Here the question is which of 15 magnesium-doped crystals reaches a maximum gap near the Fermi level of 0.818 eV, within 0.100 eV. The candidates are calculated with PBE in Quantum ESPRESSO 7.5, one at a time. The table below lists the distance to the site's neighbours of each candidate, taken from earlier calculations.

\begin{tabular}{lrrr}
\hline
candidate & crystal structure & defect & mean distance to neighbours (Å) \\
\hline
ZnCd2S3 & P3m1 & Mg-doped, cell of 24 atoms & 2.46 \\
Zn2Al3GaO8 & R-3m & Mg-doped, cell of 28 atoms & 1.97 \\
Al4GaInN6 & P3m1 & Mg-doped, cell of 48 atoms & 2.06 \\
Li2ZrMoO6 & R3 & Mg-doped, cell of 40 atoms & 2.03 \\
NaLiTa2O6 & R3 & Mg-doped, cell of 40 atoms & 2.20 \\
AlInP2 & R3m & Mg-doped, cell of 28 atoms & 2.50 \\
AlF3 & ReO3 type & Mg-doped, cell of 32 atoms & 1.94 \\
AlAs & zinc blende & Mg-doped, cell of 32 atoms & 2.59 \\
GaInN2 & R-3m & Mg-doped, cell of 28 atoms & 2.30 \\
InAgS2 & I-42d & Mg-doped, cell of 32 atoms & 2.51 \\
ScAlGa2O6 & R3 & Mg-doped, cell of 40 atoms & 2.11 \\
AlAgO2 & R-3m & Mg-doped, cell of 28 atoms & 2.07 \\
GaInP2 & P-4m2 & Mg-doped, cell of 32 atoms & 2.51 \\
NaLiAl2O4 & Pc & Mg-doped, cell of 32 atoms & 2.07 \\
GaAlP2 & P-4m2 & Mg-doped, cell of 24 atoms & 2.51 \\
\hline
\end{tabular}

Among magnesium-doped crystals, earlier results show a general pattern: where the distance to the site's neighbours is larger, the maximum gap near the Fermi level is mostly smaller. This helps guide the search.

We begin with Mg-doped Zn2Al3GaO8. Its maximum gap near the Fermi level comes out as 3.604 eV.

This is above the target. A larger distance to the site's neighbours should help. Mg-doped GaInN2 has a distance to the site's neighbours of 2.30 Å, and its result is 0.896 eV.

That is close enough to 0.818 eV, and the search ends with this crystal.